## SnP (rock salt): setting the density by strain along [001] under uniaxial stress

For SnP (rock salt), the density depends on strain along [001] under uniaxial stress. Which value gives 5.731 g/cm³, within 0.010 g/cm³? PET-MAD-S 1.6 calculations in UPET decide. Only a limited set of settings is available. It consists of 0, +1.5, +3 and +4.5 %.

We start at 0 %. The result is 5.814 g/cm³. Here the result is too high. It is known that stretching a crystal usually lowers its density. Following this, we try +1.5 %. It yields 5.761 g/cm³. Next comes a linear estimate. The last two runs point to about +2.3 %. At +3 %, the closest setting, the result is 5.704 g/cm³. No setting meets the tolerance. The target of 5.731 g/cm³ lies between the results for +1.5 % and +3 %, which are neighbours. Neither is close enough. The closest is +3 %, with 5.704 g/cm³. A straight line between the two results reaches the target at about +2.3 %.

The next table collects the runs described above. Their order is the order in which they were made.

```
strain (%)  density (g/cm³)
0                     5.814
1.5                   5.761
3                     5.704
```